So here's the problem: for NbSiC2 (P3m1), what strain along [0001] under uniaxial stress gives a mean nearest-neighbour distance of 1.947 Å, to within 0.002 Å? We'll work it out with PET-MAD-S 1.6 calculations in UPET. Runs exist for -2.4, -1.2, 0, +1.2 and +2.4 %. Those are the only settings we can pick from.

We start at 0 % and get 1.964 Å. The value so far is too high. We know that stretching a crystal usually moves its atoms apart, so the next setting should lie on the side that corrects this. That points to -2.4 %, which gives 1.946 Å.

So the result falls within the tolerance, and the search is finished after two runs. Interpolating between the runs, we'd hit exactly 1.947 Å at about -2.27 %.